### Tuning the density of ZnSb (Pbca) by pressure

At which pressure does the density of ZnSb (Pbca) reach 6.77 g/cm³, within 0.04 g/cm³? Calculations with PET-OMat-S in UPET answer this. Values are available at 0, 2, 4, 6 and 8 GPa. Other settings have no entries.

The search begins at 0 GPa, with a result of 6.15 g/cm³.

The value so far is too low. Since pressure raises the density, the next run uses 2 GPa. It gives 6.39 g/cm³.

By a straight line through the last two points, the target lies at about 5.2 GPa. Nearest setting: 6 GPa. Result: 6.79 g/cm³.

This is close enough to 6.77 g/cm³. The search is complete.